The question here is what biaxial strain in the (001) plane brings the mean nearest-neighbour distance of ZrW2 (cubic Laves) to 2.852 Å, to within 0.001 Å. Calculations with PET-MAD-S 1.6 in UPET 0.3.1 answer it. For this check, the available settings are 0, +0.75, +1.5 and +2.25 %, so the answer has to come from one of those.

At 0 % the result is 2.859 Å. The value from the first run is too high, and that run used the end setting of the range. So the only settings worth trying are on the opposite side. With +1.5 % the result is 2.852 Å. Good enough. The search ends here, after two runs in total.